Which of 12 crystals that contain silicon has a band gap of 8.489 eV, to within 0.300 eV? To answer this, the band gap is calculated candidate by candidate with G0W0@PBE, using VASP. All calculations start from crystal structures that had been relaxed beforehand with PBEsol.

The candidates are listed below together with their mean atomic mass, which is known beforehand.

```
candidate   structure  mean atomic mass (u)
SiGe3            C2/m                 61.49
Si5Ge3          P-43m                 44.79
ZrSiC2           P3m1                 35.83
ZnSiO3           C2/m                 28.29
SiGeO4             C2                 27.45
SiO2           P6_222                 20.03
HfSi2GeO8        C2/m                 36.27
Ga2SiGeO7          Cm                 32.01
SiGe3             R3m                 61.49
TiSiO4            I-4                 23.32
SiGeO4         C222_1                 27.45
HfSiGeSnO8         Pm                 43.83
```

The choice of candidate follows a trend seen in earlier results for crystals that contain silicon: where the mean atomic mass is higher, the band gap is mostly smaller. We begin with TiSiO4, and the calculation gives 7.099 eV. The result is below the target, so we continue with SiO2, a candidate with a lower mean atomic mass (20.03 u), and obtain 8.653 eV. This lies within the tolerance around the target of 8.489 eV, so this crystal is the one sought, found after two runs.